# Volume per atom of Mg2SiGeO6 (R3) as a function of biaxial strain in the (0001) plane

For Mg2SiGeO6 (R3), which biaxial strain in the (0001) plane gives a volume per atom of 9.265 Å³ within 0.030 Å³? Calculations with PBEsol in Quantum ESPRESSO decide. Given: calculations can be carried out at -2, -1, 0, +1 and +2 % and at no intermediate or further setting.

The first run is at 0 % and gives 9.319 Å³.

It is known that stretching a crystal usually gives it more volume. With the value too high, the search moves to -1 %, which gives 9.181 Å³. The available settings do not reach 9.265 Å³ within the tolerance. The bracketing neighbours are -1 % and 0 %, and the closer of the two is 0 %, with 9.319 Å³. Joining the two results by a straight line, the target corresponds to about -0.4 %.